### Adjusting pressure to reach a set band gap for LiNbO3 (R-3c)

This section looks for the pressure at which the band gap of LiNbO3 (R-3c) is 2.788 eV, within 0.009 eV. All runs use PW91 in FLEUR MaX-R8.1. PBEsol was used beforehand to relax the crystal structures. Calculations can be carried out only at the following settings: 0, 4, 8 and 16 GPa.

At 0 GPa, the first run gives 2.594 eV.
Because the opening run used the extreme setting and fell short of the target, the remaining options all lie on one side of it. Next in line is 4 GPa, with a result of 2.676 eV.
Using a straight line through the last two runs, the estimate is about 9.5 GPa. The nearest setting, 8 GPa, yields 2.724 eV.
From a linear estimate through the last two runs, the target lies near 13.3 GPa. The run at 16 GPa, the closest available, gives 2.783 eV.
That result lies within the tolerance, so the search stops here after four runs.